### Selecting the share of Te replaced by Se for a given lattice parameter c in Mo4Te5S3 (Pm)

This section seeks the share of Te replaced by Se for which Mo4Te5S3 (Pm) attains a lattice parameter c of 13.03 Å, allowing a deviation of 0.05 Å. The lattice parameter c is calculated with rev-vdW-DF2 using VASP. Runs were possible at 0, 20, 60, 80 and 100 % only, and the discussion below is confined to these settings.

Beginning at 20 %, the first run returns 13.52 Å. This value is above the target, and a single run does not reveal in which direction the setting should change. A second calculation is therefore made at 60 %, giving 13.21 Å. The straight line defined by the last two results crosses the target at roughly 83 %. The run at 80 %, the nearest setting, gives 13.00 Å. The deviation from the target is within the tolerance. The search is accordingly complete after three runs.